Which of 15 crystals that contain iodine has a Fermi velocity of 3.38 ×10⁵ m/s, within 0.20 ×10⁵ m/s? The Fermi velocity is calculated with PBEsol in VASP 6.6.1, one candidate at a time. The mean atomic mass of each candidate is already known:

| candidate | mean atomic mass (u) |
|---|---|
| RbI3 (I4/mmm) | 117 |
| Co2AsI (P-6m2) | 80 |
| Zn2SbI (P-6m2) | 95 |
| Co2IN (P-4m2) | 65 |
| Zn2AsI (P-6m2) | 83 |
| NiAgPI (R3m) | 81 |
| Fe2AsI (R3m) | 78 |
| AuSbAsI (R3m) | 130 |
| Cu2IN (C2) | 67 |
| Sn2SbI (P-6m2) | 122 |
| CaZrPI (R3m) | 72 |
| Cd2AsI (R-3m) | 107 |
| SrPI (I4mm) | 82 |
| CoNiSbI (P3m1) | 92 |
| LuI2 (fluorite) | 143 |

Earlier results for crystals that contain iodine show that those with a higher mean atomic mass mostly have a higher Fermi velocity, and this guides the choice.

The first calculation, for Co2AsI, gives 2.89 ×10⁵ m/s. That lies below the target. Choosing a higher mean atomic mass leads to Zn2AsI, at 83 u, which gives 5.90 ×10⁵ m/s. The result is too high. Next is NiAgPI, whose mean atomic mass is lower at 81 u, and it gives 3.37 ×10⁵ m/s. Its result matches the target of 3.38 ×10⁵ m/s within the tolerance, and the search stops after three runs.